# Searching films that contain titanium for a target density of states near the Fermi level

The target is a density of states near the Fermi level of 0.4 states/eV per atom, within 0.1 states/eV per atom. The candidates are 9 films that contain titanium. Each is calculated in turn with LDA in GPAW.

Each candidate's mean nearest-neighbour distance was calculated before. The values are listed here.

| candidate | crystal structure | film | mean nearest-neighbour distance (Å) |
|---|---|---|---|
| TiCu(110) | P4/mmm | 9.3 Å | 2.5580 |
| TiWC2(10-10) | R-3m | 5.2 Å | 1.9677 |
| TiMo(110) | – | 9 Å, Ti at the surface | 2.5930 |
| HfTiSi3Ge(100) | C2 | 4.3 Å | 2.4798 |
| Ti2W7(001) | – | 14 Å, Ti at the surface | 2.6852 |
| TiMoSi4(110) | F222 | 4.0 Å | 2.5161 |
| TiRu(110) | CsCl type | 10.7 Å | 2.5639 |
| TiVSi4(010) | Amm2 | 5.1 Å | 2.4487 |
| TiO(10-10) | P-62m | 11.4 Å | 1.9880 |

For films that contain titanium, mean nearest-neighbour distances and densities of states near the Fermi level mostly rise together in earlier results. So a larger mean nearest-neighbour distance points to a higher density of states near the Fermi level. The choice follows this rule. First candidate: HfTiSi3Ge(100), with a density of states near the Fermi level of 0.6 states/eV per atom. Too high. The next candidate needs a smaller mean nearest-neighbour distance. We take TiO(10-10), at 1.9880 Å. The result is 0.6 states/eV per atom. The value is too high. We choose TiWC2(10-10), whose mean nearest-neighbour distance is smaller, at 1.9677 Å. It returns 0.5 states/eV per atom. That is the crystal we wanted. The search took three runs.